The question is at which number of layers the minimum direct gap of ZrS2 (CdI2 type) reaches 1.63 eV, within 0.01 eV. Calculations with PBE+D3(BJ) in VASP answer it. No runs can be made at settings other than 1, 2, 3 and 4 layers.

The first run is made at 2 layers. It gives 1.65 eV. The result lies above the target. The direction of change is not yet known. A second run follows at 4 layers. It gives 1.59 eV. One result is above the target and one below, at 2 layers and 4 layers. The next setting, 3 layers, lies between them. It gives 1.63 eV. The condition is fulfilled. No further runs are needed.